The aim here is to find the pressure at which HgF (I4/mmm) has a density of 9.48 g/cm³, to within 0.02 g/cm³. The runs were done with optPBE-vdW in VASP. Bear in mind that we can only look at 0, 0.5, 1 and 1.5 GPa, since those are the settings for which runs can be done here.

At 0 GPa, the starting point, the result is 9.20 g/cm³. The value so far is too low. Since pressure raises the density, the next setting to try is 1 GPa, which gives 9.49 g/cm³.

This is within the tolerance of the target, so the search stops here after two runs. To hit 9.48 g/cm³ exactly, interpolation between the runs suggests a setting of about 0.966 GPa.